## Search among crystals that contain strontium for a given formation energy

Out of 12 crystals that contain strontium, I want one whose formation energy comes to -0.4042 eV/atom within 0.1000 eV/atom. The calculations use PBEsol in VASP, and I do them for one candidate at a time. I collected the volume per atom of the candidates from earlier calculations in the following table.

```json
[
  {"candidate": "Sr2HfNbO6 (P2_1/c)", "volume per atom (Å³)": 13.2},
  {"candidate": "SrAlSn (P-6m2)", "volume per atom (Å³)": 28.2},
  {"candidate": "Sr3Rh2O7 (I4/mmm)", "volume per atom (Å³)": 12.8},
  {"candidate": "Sr2AuN (Cmcm)", "volume per atom (Å³)": 22.8},
  {"candidate": "Sr2TiPbO6 (Fm-3m)", "volume per atom (Å³)": 13.4},
  {"candidate": "Sr2CaReS6 (I4/m)", "volume per atom (Å³)": 22.6},
  {"candidate": "KSr2AsI2 (P-6m2)", "volume per atom (Å³)": 37.0},
  {"candidate": "Sr2TiTaO6 (P4/mmm)", "volume per atom (Å³)": 12.5},
  {"candidate": "SrTiO3 (R-3c)", "volume per atom (Å³)": 11.8},
  {"candidate": "SrZrZn4Sb4 (P2/m)", "volume per atom (Å³)": 24.2},
  {"candidate": "Sr2CaTi3O9 (P4/mmm)", "volume per atom (Å³)": 11.7},
  {"candidate": "Sr2ZnPdO4 (P4/mmm)", "volume per atom (Å³)": 17.0}
]
```

Among crystals that contain strontium, a larger volume per atom has mostly gone with a higher formation energy in earlier results, so I chose the next candidate on that basis.

1. Starting with SrTiO3, I obtain a formation energy of -3.2858 eV/atom.
2. The value lies below the target, which points to a larger volume per atom. The next candidate is SrAlSn, with 28.2 Å³, and it yields -0.4420 eV/atom.

That is within tolerance of the target, so this is the crystal the search was for.